For AlAs (zinc blende), we vary the biaxial strain in the (110) plane and calculate the minimum direct gap with PBE in Elk until it meets 1.69 eV, within 0.02 eV. All calculations use structures relaxed beforehand with PBEsol. For this question, the workflow performs runs at -0.75, 0, +0.75 and +1.5 % and at no intermediate setting.

Starting at 0 %, the calculation gives 1.98 eV. This is too high, and one run does not show which way to move, so the second run goes to -0.75 %. It gives 2.01 eV.

Reversing the direction, we try +0.75 % and get 1.83 eV. From a linear estimate on the last two points, the target lies at about +1.92 %. The run at the nearest setting, +1.5 %, gives 1.68 eV. This value falls within the tolerance, and the search concludes.

The following table collects every run from this report in the order of execution.

| strain (%) | minimum direct gap (eV) |
|---|---|
| 0 | 1.98 |
| -0.75 | 2.01 |
| 0.75 | 1.83 |
| 1.5 | 1.68 |